Finding the strain along [11-20] under uniaxial stress at which SiC (wurtzite) reaches a chosen band gap

The task is to find the strain along [11-20] under uniaxial stress at which SiC (wurtzite) has a band gap of 2.093 eV, to within 0.010 eV, using calculations with PBEsol in VASP 6.6.1. The calculations in this exercise can only be run at the following settings: -1.5, -1, -0.5 and 0 %.

A first run at 0 % gives a value of 2.116 eV. Since the first run already sat at an end of the range and came out too high, the search can only move the other way. -1 % gives 2.010 eV. Because the target falls between the results for -1 % and 0 %, we move to -0.5 %, between these two settings, and get 2.064 eV. Although the target of 2.093 eV lies between the results for -0.5 % and 0 %, which are neighbours among the available settings, neither result is close enough to count. The best we can report is 0 %, giving 2.116 eV. Interpolating linearly between the two results suggests that the target would be reached at about -0.22 %.